The task is to find, among 8 crystals that contain indium, a crystal whose formation energy is −0.13 eV/atom. A deviation of 0.01 eV/atom is allowed. The calculations use PBE in Quantum ESPRESSO, one crystal after another.

The mean atomic mass of each candidate is already known. It is listed below.

| candidate | structure | mean atomic mass (u) |
|---|---|---|
| Y2In3BAs6 | Cm | 82 |
| GaInBiP | Pmm2 | 106 |
| AlGa5In2N8 | P3m1 | 45 |
| Lu2ScInN4 | R3m | 71 |
| AlGaIn2N4 | I-42m | 48 |
| In3TlAs3P | Amm2 | 101 |
| AlIn | P4/mmm | 71 |
| InHgO | Cmme | 110 |

What do earlier results tell us? For crystals that contain indium, the formation energy is mostly higher when the mean atomic mass is higher. We pick candidates with this in mind. Start with AlGa5In2N8. Its formation energy is −0.38 eV/atom. We are too low. A crystal with a higher mean atomic mass should help. AlGaIn2N4 has 48 u and gives −0.36 eV/atom. The value is below the target. The next candidate should have a higher mean atomic mass. We take Lu2ScInN4, whose mean atomic mass is 71 u. The result is −1.35 eV/atom. For Lu2ScInN4 the value moved the wrong way. The rule of thumb fails here. The mean atomic mass alone does not decide the result. We continue. We are too low. A crystal with a higher mean atomic mass should help. InHgO has 110 u and gives −0.12 eV/atom. This crystal is the one we were looking for.